Tuning the mean nearest-neighbour distance of ZrHf2MoN4 (P4mm) by pressure

Target: mean nearest-neighbour distance of 2.1949 Å for ZrHf2MoN4 (P4mm), within 0.0008 Å. Setting to vary: pressure. Calculations with PBE in Quantum ESPRESSO. The available settings are 0, 2, 4 and 6 GPa. Nothing in between can be run.

Initial setting 0 GPa. Got 2.2002 Å. The result is too high. From physics, pressure usually brings the atoms closer together. So the search goes to 2 GPa. It gives 2.1963 Å. Closer, still short. Further to 4 GPa. Result: 2.1924 Å. The search ends here. The results for 2 GPa and 4 GPa bracket 2.1949 Å, but both miss the tolerance. 2 GPa comes closest with 2.1963 Å. A line through the two results hits 2.1949 Å near 2.7 GPa.